Our goal here is a volume per atom of 13.830 Å³ for NiPd2RuGe2 (P-6m2), within 0.030 Å³. We vary the pressure and calculate each setting with PET-OMat-S in UPET 0.3.1. The settings we can actually compute are 0, 2.5, 5 and 7.5 GPa, and that is the full list.

We start at 0 GPa and get 14.229 Å³. Right now we are too high. Here the physics helps: pressure lowers the volume per atom. That points us to 5 GPa, which gives 13.842 Å³. We are within the tolerance now, so we can stop. In total it takes two runs.